Calculations with PBEsol in Quantum ESPRESSO 7.5 are used to find the share of N replaced by C at which the lattice parameter c of TaW2MoN4 (Amm2) equals 9.9330 Å to within 0.0040 Å. The search is confined to 0, 8.33, 12.5 and 25 %, since runs are possible at these settings only.

The initial calculation is made at 25 % and returns 10.0123 Å. Setting 8.33 % was chosen next. The first run, at the end of the available range, had given a value above the target, which leaves only settings on one side. The run with 8.33 % gives 9.9561 Å. By a linear estimate the target lies at about 1.5 %. The nearest setting, 0 %, is run next and gives 9.9318 Å. That meets the target of 9.9330 Å within the set tolerance, so no further runs are needed.